## A crystal with a given formation energy among crystals that contain potassium

Which of 11 crystals that contain potassium has a formation energy of -0.8292 eV/atom, within 0.0700 eV/atom? The formation energy is calculated with PBEsol in GPAW, one candidate at a time. Previous calculations supply the mean nearest-neighbour distance for all candidates. They are collected in the following table.

| candidate | structure | mean nearest-neighbour distance (Å) |
|---|---|---|
| Rb2K3Cl5 | C2/m | 3.234 |
| KSc2AgO4 | C2/m | 2.137 |
| K2NiAs2 | Cmcm | 2.710 |
| KPbBr3 | cubic perovskite | 3.172 |
| Cs2KAgF6 | Fm-3m | 2.358 |
| K3Na5S4 | P-43m | 2.929 |
| KYSn2O6 | Fm-3m | 2.174 |
| K2HgAs | P6_3/mmc | 3.224 |
| KBaFe4As4 | C2/m | 2.506 |
| K2Hg7 | P-3m1 | 3.105 |
| K2S3 | Pnma | 2.504 |

The choice of candidate rests on a trend from earlier results for crystals that contain potassium. Those with a larger mean nearest-neighbour distance mostly show a higher formation energy.

Starting with KBaFe4As4, the formation energy comes out as -0.4405 eV/atom. Too high, so we move to a smaller mean nearest-neighbour distance. For Cs2KAgF6, with 2.358 Å, the result is -2.1096 eV/atom. From a straight line through the two latest results, the target lies at a mean nearest-neighbour distance of roughly 2.472 Å. We take K2S3, with 2.504 Å, and obtain -0.8266 eV/atom. Its value matches the target of -0.8292 eV/atom within the tolerance, so this is the crystal we were looking for.